A crystal with a chosen volume per atom, picked from crystals that contain lithium

This entry searches 10 crystals that contain lithium for one with a volume per atom of 10.7 Å³, within 0.4 Å³. Candidates are calculated one by one with SevenNet-l3i5 in SevenNet 0.13.0. The mean atomic mass is known for all candidates and is given here.

| candidate | structure | mean atomic mass (u) |
|---|---|---|
| LiGaAg2 | Heusler | 73.10 |
| NaLiGa2Te4 | I-4 | 84.97 |
| LiAuS2 | P-1 | 67.01 |
| LiTaO3 | Amm2 | 47.18 |
| LiCuB2C2 | P-3m1 | 19.35 |
| LiPb2BiO6 | P4/mmm | 72.63 |
| NaLiTiCoO4 | Cm | 25.09 |
| LiLaRu2O6 | P4/mmm | 44.40 |
| LiReO4 | Fd-3m | 42.86 |
| LiTaNbAgO6 | R3 | 48.47 |

For crystals that contain lithium, mean atomic mass and volume per atom mostly rise together: a higher mean atomic mass, a larger volume per atom. This guides which candidate comes next.

LiGaAg2 is calculated first. It gives 16.3 Å³.

The result is above the target. LiTaNbAgO6 has a lower mean atomic mass (48.47 u) and is tried next. It gives 12.1 Å³.

Linear estimate: a mean atomic mass of about 40.26 u. Nearest remaining candidate: LiReO4, with 42.86 u. Result: 14.4 Å³.

LiReO4 goes against the rule of thumb. Its result is further from the target. The mean atomic mass alone does not decide. The search continues. To bring the value down, the next pick had a lower mean atomic mass. It was NaLiTiCoO4, whose mean atomic mass was 25.09 u, and the result was 10.4 Å³.

This crystal meets the target. Done.